The target is a mean nearest-neighbour distance of 2.142 Å, with a tolerance of 0.030 Å, among 14 crystals that contain manganese. Each candidate is calculated separately with PET-OMat-S in UPET.

The following list gives the mean atomic mass of each candidate, known in advance.

```
candidate           mean atomic mass (u)
MnCoNiPt (Pmm2)                     91.9
MnNi4Ge3 (Im-3m)                    63.4
Ta2NbMnO8 (Imm2)                    53.1
CaMnF6 (Fm-3m)                      26.1
ZrTi2MnO6 (R3)                      33.8
Mn2N (Pbcn)                         41.3
Mn4Co2SiGe (P-4m2)                  54.8
Mn2Al3InCo2 (Fmmm)                  52.9
MnFeB (Ima2)                        40.5
HfMn6Ge6 (P6/mmm)                   72.6
BaMnSb2 (I4/mmm)                   108.9
MnFe3Co2 (P-3m1)                    56.7
MnCrP (P4/nmm)                      46.0
MnFe6CoPt2 (P4mm)                   83.9
```

Among crystals that contain manganese, a higher mean atomic mass has mostly gone with a larger mean nearest-neighbour distance in earlier results, so the next candidate is chosen accordingly.

The search begins with MnFe3Co2, which gives 2.436 Å. To bring the value down, the next candidate has a lower mean atomic mass: ZrTi2MnO6 (33.8 u). The result is 2.028 Å. Drawing a straight line through the last two results gives a mean atomic mass of roughly 40.2 u. The closest remaining match is MnFeB at 40.5 u, with a result of 2.126 Å. That is within the tolerance, so this crystal is the one being looked for.